The search covers 10 crystals that contain oxygen, looking for a maximum zone-centre phonon frequency without LO shift of 513.7 cm⁻¹ give or take 20.0 cm⁻¹. Each candidate is calculated in turn, with PET-OMat-S in UPET 0.3.1. Each candidate has a known mean nearest-neighbour distance from earlier calculations. They are as follows.

| candidate | structure | mean nearest-neighbour distance (Å) |
|---|---|---|
| MgCdCuO3 | Cmcm | 2.03 |
| Hf2TiVO8 | C2/m | 1.99 |
| Hf2TiNbO8 | P-4m2 | 2.02 |
| VWO4 | P2_1/c | 1.99 |
| LaBi2ClO4 | P4/mmm | 2.45 |
| ScVB2O6 | R-3 | 1.53 |
| ZrGeO4 | Cmmm | 1.96 |
| CdCu2O3 | P6_3mc | 2.00 |
| HfTaNbVO8 | Cmm2 | 2.01 |
| ZrV3O8 | P-4m2 | 1.96 |

Earlier results suggest a rule for crystals that contain oxygen. Those with a larger mean nearest-neighbour distance mostly show a lower maximum zone-centre phonon frequency without LO shift, and the next candidate is picked accordingly.

Starting with Hf2TiVO8, the result is 769.7 cm⁻¹.

Above the target, so the search moves to a larger mean nearest-neighbour distance. LaBi2ClO4, with 2.45 Å, gives 518.3 cm⁻¹.

This is the crystal in question, and the search ends.